The minimum direct gap of WO3 (Pbcn) depends on the pressure. Target: 2.80 eV, tolerance 0.01 eV. Each run is an r2SCANh calculation in the unnamed code. All geometries come from a prior relaxation with HSE06. The calculations cover 0, 4, 8 and 12 GPa. No other settings are available.

Start at 4 GPa. Result: 2.77 eV. Too low. The direction is not yet known. A probe at 8 GPa gives 2.80 eV. This is within the tolerance. The search ends after two runs.